Among 12 crystals of space group Pmc2_1, the aim is a formation energy of -2.194 eV/atom within 0.030 eV/atom. Candidates are calculated one after another with rVV10 in the unnamed code.

From earlier calculations, the mean nearest-neighbour distance of every candidate is already known, as listed below.

| candidate | mean nearest-neighbour distance (Å) |
|---|---|
| GeSnSeS | 2.602 |
| GeSnTe2 | 2.869 |
| GeSnSe2 | 2.663 |
| Pb2TeSe | 3.084 |
| Pb2SO | 2.506 |
| GeSnS2 | 2.524 |
| ZnSnSeS | 2.429 |
| Sn2TeSe | 2.869 |
| Ge2TeS | 2.553 |
| WMoO6 | 1.791 |
| Ge2TeSe | 2.668 |
| GePbSe2 | 2.676 |

Guiding the choice is a trend seen in earlier results for crystals of space group Pmc2_1: a larger mean nearest-neighbour distance mostly goes with a higher formation energy.

Starting with GeSnSeS, the calculation gives -0.424 eV/atom. With the value above the target, WMoO6 is tried next for its smaller mean nearest-neighbour distance of 1.791 Å. The result is -2.176 eV/atom. The target of -2.194 eV/atom is met within the tolerance by this crystal, and no further candidates are needed.